## Which of the crystals of space group P3m1 has the wanted minimum optical phonon frequency

We search 10 crystals of space group P3m1 for a minimum optical phonon frequency of 26 cm⁻¹, within 3 cm⁻¹. Candidates are calculated one by one with r2SCAN in the unnamed plane-wave code. Earlier calculations give the volume per atom of each candidate:

| candidate | volume per atom (Å³) |
|---|---|
| Mg3TeS2 | 26.03 |
| MgGeN2 | 11.93 |
| MgCd3Te2Se2 | 31.61 |
| Ag2AuSn | 19.53 |
| CdSnTeSe | 33.98 |
| AlGaInAs3 | 24.64 |
| InCuPd2 | 15.88 |
| AlGa2AsP2 | 21.16 |
| Al5GaN6 | 10.57 |
| Al2RhIr | 14.43 |

A guide for crystals of space group P3m1: when the volume per atom is larger, the minimum optical phonon frequency is mostly lower. Earlier results show this.

The first calculation, for InCuPd2, gives a minimum optical phonon frequency of 66 cm⁻¹.

The result exceeds the target, so a larger volume per atom is needed. Mg3TeS2 has 26.03 Å³ and gives 49 cm⁻¹.

Since the value is too high, the next candidate has a larger volume per atom. That is MgCd3Te2Se2, with 31.61 Å³. Its result is 26 cm⁻¹.

The target was 26 cm⁻¹, and this crystal meets it. We stop after three runs.